Aim: find the pressure at which TiNbSiGe (Pmmm) has a volume per atom of 16.050 Å³, within 0.050 Å³. Method: optB88-vdW, run in CP2K 2026.2. The choice is restricted to 0, 2.5, 5 and 10 GPa.

At 0 GPa, the first calculation gives 16.347 Å³. So far the result is too high. It is known that pressure lowers the volume per atom. The search therefore moves to 5 GPa, which gives 15.758 Å³.

Drawing a straight line through the last two results puts the target near 2.5 GPa. At 2.5 GPa, the nearest available, the value is 16.039 Å³. This lies close enough to the target of 16.050 Å³, and the search stops after three runs.